The task is to find, among 15 crystals of space group R3m, a crystal with a minimum direct gap of 2.5 eV, give or take 0.1 eV. We compute the candidates one by one with LDA (VWN) in FLEUR. All crystal structures had been relaxed with PBEsol before these calculations.

We already have the mean atomic mass for each crystal, listed below.

```
candidate  mean atomic mass (u)
YZnGaO4                      41
Y2GaInN4                     52
BaSrTi2O6                    42
HfSi2N4                      42
KNbO3                        36
GaAlAs2                      62
Ge4TeSe3                     82
Y2ScInN4                     49
ScInN2                       47
Ga2AsP                       61
MgZn2BeS4                    37
PbTiO3                       61
AlGaAsP                      51
MgPbSeS                      86
InBN2                        38
```

Earlier results show a trend for crystals of space group R3m. A higher mean atomic mass usually comes with a smaller minimum direct gap. We choose candidates with this in mind.

The search begins with PbTiO3. The result is 2.3 eV.

Below target. Y2GaInN4 has a lower mean atomic mass, 52 u, and gives 1.1 eV.

This breaks the rule of thumb: Y2GaInN4 lands further from the target. The mean atomic mass is only a rough guide. The search goes on. Since the result is too low, the next candidate has a lower mean atomic mass: KNbO3, at 36 u, giving 3.0 eV.

The linear estimate is a mean atomic mass of about 40 u. The closest remaining candidate is YZnGaO4, at 41 u, which gives 2.5 eV.

That matches 2.5 eV. The search ends after four runs.